# Finding the pressure that gives BaSnSO2 (P4/mmm) a desired lattice parameter c

Suppose we need the lattice parameter c of BaSnSO2 (P4/mmm) to be 4.8153 Å, within 0.0050 Å. Calculations with LDA in SIESTA 5.4.2 tell us which pressure achieves this. Calculations are available only at the following settings: 0, 1.5, 3 and 6 GPa.

The search opens with a run at 0 GPa, which gives 4.9207 Å.

The value so far is too high. Since pressure usually shortens the lattice parameters, the next setting to try is 1.5 GPa, which gives 4.8914 Å.

Drawing a straight line through the two most recent results, the target lies at roughly 5.4 GPa. At the nearest setting, 6 GPa, the result is 4.8129 Å.

With that, the target is met within the tolerance, and the search ends.